For Nb2SiC (P4/mmm), the question is what biaxial strain in the (001) plane gives a strain normal to the plane of −0.31 %, within 0.07 %. Runs at different settings were calculated in VASP 6.6.1 with PBE. No settings other than -2, -1, +1 and +2 % can be used in the calculations.

The search starts at −2 %, where the result is 0.74 %.

At this stage the value is too high. Since a crystal that is stretched in a plane usually gets thinner across it, the search moved to +1 %, and the calculation there gave −0.35 %. Since this lies within the tolerance, no further runs are needed.